Finding the biaxial strain in the (001) plane that gives VPt2Si3 (Pmc2_1) a chosen mean nearest-neighbour distance

At which biaxial strain in the (001) plane does the mean nearest-neighbour distance of VPt2Si3 (Pmc2_1) reach 2.4506 Å, within 0.0010 Å? This section answers the question with r2SCAN calculations in VASP. Keep in mind that the settings are fixed in advance. Only 0, +1, +2 and +3 % can be used.

A first calculation at 0 % yields 2.4300 Å. At this point the value is too low. It is known that stretching a crystal usually moves its atoms apart, so the search moves to +1 %. The result there is 2.4367 Å. From the last two runs, a linear estimate gives about +3.1 %. The run at +3 %, the nearest setting available, yields 2.4512 Å. That is close enough to 2.4506 Å, and no further runs are needed.

The following table shows each of the runs described above, in chronological order.

| strain (%) | mean nearest-neighbour distance (Å) |
|---|---|
| 0 | 2.4300 |
| 1 | 2.4367 |
| 3 | 2.4512 |